**Search over biaxial strain in the (001) plane for a target minimum direct gap of GeO2 (rutile)**

The task is to find the biaxial strain in the (001) plane at which the minimum direct gap of GeO2 (rutile) reaches 1.49 eV, within 0.01 eV. This is determined by calculations with PBE in SIESTA 5.4.2. The crystal structures had been relaxed with PBEsol before these calculations. Permitted settings for the runs: -0.5, 0, +0.5 and +1 %.

The search starts at 0 %, with a result of 1.44 eV. The result falls short of the target. A second run at -0.5 %, needed to establish the direction, yields 1.49 eV. The result is within the tolerance, so no further runs are needed. Total: two runs.